Selecting from crystals that contain aluminium by their effective electron masses

Which of 13 crystals that contain aluminium has an effective electron mass of 0.13 mₑ, within 0.02 mₑ? To answer this, PBEsol calculations are run in VASP on one candidate after another.

The following table collects the band gap of every candidate, taken from earlier calculations.

| candidate | structure | band gap (eV) |
|---|---|---|
| KNaAl2Te4 | I422 | 1.422 |
| Al2GaP3 | P3m1 | 1.426 |
| AlIn2As3 | Cc | 0.341 |
| AlGa5N6 | P31m | 2.263 |
| Al2CdTe2Se2 | Ama2 | 0.581 |
| Al7GaN8 | Cmmm | 3.383 |
| CaAl2C2 | P-3m1 | 0.748 |
| AlIn3S4 | Pm | 1.229 |
| ScAlIn2O6 | P-6m2 | 2.176 |
| La2ScAlO6 | P2_1/c | 4.304 |
| Al4BSbAs4 | Imm2 | 0.925 |
| Al6As5N | P31m | 0.693 |
| YAl3P4 | Cm | 1.460 |

Earlier results suggest a useful rule for crystals that contain aluminium: where the band gap is larger, the effective electron mass is mostly larger as well. The search followed this rule in choosing candidates.

As a starting point, AlGa5N6 is calculated, giving an effective electron mass of 0.20 mₑ.

This is too high, so a crystal with a smaller band gap is tried next: ScAlIn2O6, whose band gap is 2.176 eV. It gives 0.27 mₑ.

For ScAlIn2O6, the value moved away from the target rather than towards it. The band gap therefore does not determine the outcome on its own, and the search goes on. Since the result lies above the target, the next candidate should have a smaller band gap. This is YAl3P4, with 1.460 eV, and its calculation gives 0.56 mₑ.

The result for YAl3P4 moved away from the target, contrary to the rule of thumb, which shows that the band gap is not the only factor. The search nevertheless continues. Since the result lies above the target, the next candidate should have a smaller band gap. This is Al6As5N, with 0.693 eV, and its calculation gives 0.13 mₑ.

Since this lies within the tolerance, the crystal in question is the one sought, and the search stops after four runs.